Finding a crystal with the required linear thermal expansion coefficient at 300 K among crystals of three elements

We seek, among 15 crystals of three elements, one with a linear thermal expansion coefficient at 300 K of 15.80 ×10⁻⁶/K (tolerance 1.00 ×10⁻⁶/K). Candidates are calculated one by one with PBEsol in VASP 6.6.1. The following table lists the Debye temperature for each candidate, taken from earlier calculations.

| candidate | elastic Debye temperature (K) |
|---|---|
| TiTaMo2 (Heusler) | 281.89 |
| V2RuW (Heusler) | 455.01 |
| YInPd2 (Heusler) | 244.07 |
| LuNiBi (half-Heusler) | 265.03 |
| InNi3N (Pm-3m) | 426.42 |
| HfGeO4 (I4_1md) | 538.24 |
| SiSn3C4 (P-43m) | 547.72 |
| AlGa3P4 (R3m) | 451.87 |
| ZnSO4 (I-4) | 259.13 |
| ScAlN2 (P-4m2) | 601.16 |
| LaAgSb2 (P4/nmm) | 238.34 |
| Ti4Al3Cu (I4/mmm) | 493.82 |
| K2HCl (P4/mmm) | 266.80 |
| Ta2VN3 (P-6m2) | 684.57 |
| CsRbBr2 (P4/mmm) | 123.41 |

Earlier results suggest that, for crystals of three elements, a higher Debye temperature usually comes with a smaller linear thermal expansion coefficient at 300 K, so we choose accordingly. Candidate 1 is CsRbBr2, with a linear thermal expansion coefficient at 300 K of 39.81 ×10⁻⁶/K. Too high, so InNi3N is tried next, with its higher Debye temperature of 426.42 K. Result: 11.00 ×10⁻⁶/K. The result is too low, so a crystal with a lower Debye temperature comes next: TiTaMo2, with a Debye temperature of 281.89 K. It gives 6.83 ×10⁻⁶/K. For TiTaMo2 the value moved the wrong way, so the Debye temperature is clearly not the only factor. The search carries on. Since the value falls short of the target, we choose a lower Debye temperature: YInPd2 (244.07 K), which gives 15.31 ×10⁻⁶/K. That matches the target within the tolerance, and the search is complete after four runs.